## WSeS (P-6m2): setting the mean nearest-neighbour distance by strain along [11-20] under uniaxial stress

For WSeS (P-6m2), the strain along [11-20] under uniaxial stress is varied until the mean nearest-neighbour distance reaches 2.4530 Å, within 0.0005 Å. Each value comes from GFN1-xTB in tblite. Only the settings -2.25, -1.5, -0.75 and 0 % are available for runs.

Starting at 0 %, the result is 2.4600 Å. So far the result is too high. It is known that stretching a crystal usually moves its atoms apart, so −1.5 % is the next setting to try. It gives 2.4527 Å. This is within the tolerance, so the search ends. An interpolation between the runs puts the exact value of 2.4530 Å at about −1.438 %.